Among 14 crystals that contain aluminium, we seek one with a minimum direct gap of 7.78 eV within 0.20 eV. The calculations use LAK as implemented in VASP, one candidate at a time.

The table gives the mean nearest-neighbour distance of the candidates, taken from earlier calculations.

<table>
<tr><th>candidate</th><th>mean nearest-neighbour distance (Å)</th></tr>
<tr><td>GaAl3N4 (P-4m2)</td><td>1.91</td></tr>
<tr><td>La2LuAlO6 (P4/mmm)</td><td>2.12</td></tr>
<tr><td>LuYAl2O6 (R32)</td><td>1.96</td></tr>
<tr><td>LaAlO3 (cubic perovskite)</td><td>2.06</td></tr>
<tr><td>Al2SbP (R3m)</td><td>2.47</td></tr>
<tr><td>InAlSb2 (R3m)</td><td>2.76</td></tr>
<tr><td>TaAlO4 (Cmmm)</td><td>1.95</td></tr>
<tr><td>HfAlAu (half-Heusler)</td><td>2.72</td></tr>
<tr><td>Y3Al2InN6 (P31m)</td><td>2.04</td></tr>
<tr><td>AlIn4Sb5 (R3m)</td><td>2.84</td></tr>
<tr><td>Al4As3P (Pmm2)</td><td>2.43</td></tr>
<tr><td>LiAlO2 (I4_1/amd)</td><td>1.90</td></tr>
<tr><td>Al2GaInP4 (Pm)</td><td>2.40</td></tr>
<tr><td>ZrAlAu (half-Heusler)</td><td>2.75</td></tr>
</table>

In earlier results for crystals that contain aluminium, a larger mean nearest-neighbour distance usually accompanies a smaller minimum direct gap. Candidates are chosen with this in mind. The search begins with LaAlO3. Its minimum direct gap is 4.28 eV. The value lies below the target, so we move to a smaller mean nearest-neighbour distance. LiAlO2 has 1.90 Å and gives 7.70 eV. The search is complete after two runs, as this crystal meets the target within the tolerance.